Finding the pressure that gives MgSnO2 (P4mm) a set lattice parameter c

Question: at which pressure does the lattice parameter c of MgSnO2 (P4mm) reach 3.87 Å, within 0.04 Å? Answered with PBE+D3(BJ) calculations in ABINIT. The available settings are 0, 2, 4 and 8 GPa, and no runs can be made at other values.

Initial setting 0 GPa gives 4.60 Å. So far the result is too high. Because pressure usually shortens the lattice parameters, the search moves to 4 GPa. The result there is 4.11 Å. Still short of the target. Going further, to 8 GPa, gives 3.87 Å. That is near enough to 3.87 Å, so the search ends after three runs.